The aim was a density of states near the Fermi level of 0.493 states/eV per atom for AlFeCo2 (Heusler), with a tolerance of 0.006 states/eV per atom, reached by varying the share of Al replaced by In. All runs were done in the unnamed plane-wave code at the PBEsol level. Runs were available for 0, 33.3, 66.7 and 100 %, and only for these.

At 100 %, the starting point, the result was 0.578 states/eV per atom. With the first run at the end of the range and its value too high, only one direction was left to search. The run at 66.7 % followed and returned 0.542 states/eV per atom.

Taking a straight line through the previous two runs, the target lay at about 21 %. 33.3 % was the nearest setting available and gave 0.496 states/eV per atom. The search ended here, since the result was within the tolerance.